**Adjusting pressure to reach a target lattice parameter a for GeSnTeS (P4/mmm)**

Goal: a lattice parameter a of 4.12 Å for GeSnTeS (P4/mmm), within 0.01 Å, by adjusting the pressure. All runs use LDA in VASP. The available settings are 0, 2, 4 and 6 GPa. I cannot run the calculation at any other value.

My first run is at 0 GPa and gives 4.17 Å. The value so far is too high. Since pressure usually shortens the lattice parameters, I moved to 2 GPa, which gave 4.13 Å. The search is complete after two runs, as the result falls within the tolerance.